Finding the biaxial strain in the (001) plane at which Ba2ScNbO6 (P4/mmm) reaches a target density

For Ba2ScNbO6 (P4/mmm), which biaxial strain in the (001) plane brings the density to 5.75 g/cm³, within 0.01 g/cm³? We calculate it with PBE, using CP2K. Only -1.6, -0.8, 0, +0.8 and +1.6 % are possible settings for a run here.

At 0 % the result is 5.82 g/cm³.

The current value is too high, and stretching a crystal usually lowers its density. So the next run uses +0.8 %. The result is 5.76 g/cm³.

That is within the tolerance, so the search stops here.